# A band gap target and a screen of crystals of space group Cmmm that contain oxygen

To find a crystal among 11 crystals of space group Cmmm that contain oxygen with a band gap of 2.686 eV (within 0.100 eV), I calculated candidates one at a time using r2SCAN in GPAW 26.7.0. Based on earlier calculations, the candidates have the following formation energy:

```
candidate   formation energy (eV/atom)
BiSbSeO2                       -0.9636
Bi4TeSeO4                      -0.9786
Sr3HfTi2O9                     -3.4811
WMoO4                          -2.0393
La2LuTaO7                      -3.5247
BaSrHf2O6                      -3.6206
W2MoO9                         -2.1683
TaNb3O8                        -2.7939
Ba4SnPbO8                      -2.3992
RuWO4                          -1.6880
ZnGeO2                         -1.0008
```

Among crystals of space group Cmmm that contain oxygen, a higher formation energy mostly goes with a smaller band gap, at least in earlier results. That is a useful guide here.

The first candidate is Ba4SnPbO8, and its band gap comes out as 2.345 eV.

With the last result too low, TaNb3O8 follows (formation energy -2.7939 eV/atom, which is lower), and it gives 0.000 eV.

That moved away from the target for TaNb3O8, so the rule based on formation energy clearly has limits. To bring the value up, La2LuTaO7 is next, as its formation energy is lower (-3.5247 eV/atom). The result is 3.468 eV.

From a linear estimate, the target should be near a formation energy of -3.3599 eV/atom. Among the remaining crystals, Sr3HfTi2O9 (-3.4811 eV/atom) is closest and gives 2.630 eV.

It falls within the tolerance, so the crystal has been found.